Here the task is to tune the biaxial strain in the (11-20) plane until the band gap of ScInO3 (P3m1) is 2.189 eV, within 0.003 eV. The runs are done with vdW-DF-cx in SIESTA. The atomic positions and cell shapes were relaxed with r2SCAN first. The settings you can choose from are -2.4, -1.2, 0, +1.2 and +2.4 %, and nothing in between can be run.

At 0 %, the first calculation gives 2.139 eV. Too low so far. Since one run says nothing about the direction, we add a run at +1.2 %. It gives 2.062 eV. The linear estimate from the last two runs is about −0.8 %. Of the available settings, −1.2 % is nearest. It gives 2.181 eV. That moved toward the target, but not far enough. The next run is further on, at −2.4 %, and gives 2.189 eV. This is within the tolerance, so the search ends here.